## Sc2AlInO6 (R3): reaching a target band gap by varying the biaxial strain in the (0001) plane

Here I looked for the biaxial strain in the (0001) plane that gives Sc2AlInO6 (R3) a band gap of 3.733 eV, allowing a deviation of 0.030 eV. All runs used PBEsol in VASP 6.6.1. One thing to be aware of is that the setting cannot be varied freely. Runs are possible at -2, -1, 0, +1 and +2 % and at no other values.

A first run at 0 % gives 3.868 eV. Too high so far. To see which way the value moves, a second run was made at -2 %, with the result 4.103 eV. A linear estimate from the last two runs suggests +1.1 %. I ran the nearest available setting, +1 %, and got 3.715 eV. This result is within the tolerance, which ends the search.